A crystal with a chosen electron affinity among films that contain tellurium

Which of 11 films that contain tellurium has an electron affinity of 4.387 eV, within 0.040 eV? The electron affinity is calculated for one candidate at a time with AM05 in SIESTA 5.4.2. The structures used here had first been relaxed with PBEsol.

For each candidate, the band gap is already known from previous calculations:

| candidate | crystal structure | film | band gap (eV) |
|---|---|---|---|
| Pb3Te2Se(110) | I4/mmm | 12.7 Å | 1.023 |
| Ge3TeSeS(11-20) | P3m1 | 7.9 Å | 0.843 |
| CdHg2Te3(010) | Imm2 | 6.9 Å | 1.393 |
| Cd3Te2Se(100) | I-4m2 | 9.0 Å | 1.528 |
| Cd2Hg2Te3Se(11-20) | P3m1 | 9.1 Å | 1.344 |
| Zn5Te2Se2S(11-20) | R3m | 4.1 Å | 3.055 |
| ScZn2Te3H(11-20) | P-6m2 | 5.8 Å | 0.666 |
| GeSn4Te4Se(11-20) | R3m | 4.3 Å | 0.771 |
| YInTeSe(11-20) | R3m | 4.2 Å | 1.762 |
| SnPb2TeSe2(010) | Imm2 | 12.4 Å | 0.755 |
| GaCuTeS(11-20) | R3m | 7.9 Å | 0.805 |

Among films that contain tellurium, a larger band gap has mostly gone with a smaller electron affinity in earlier results, and the search uses this.

1. Starting with Ge3TeSeS(11-20), we obtain an electron affinity of 3.959 eV.
2. Too low. The next candidate should have a smaller band gap, so we take ScZn2Te3H(11-20) (0.666 eV). Its result is 4.366 eV.

ScZn2Te3H(11-20) meets the target with 4.366 eV, after two runs.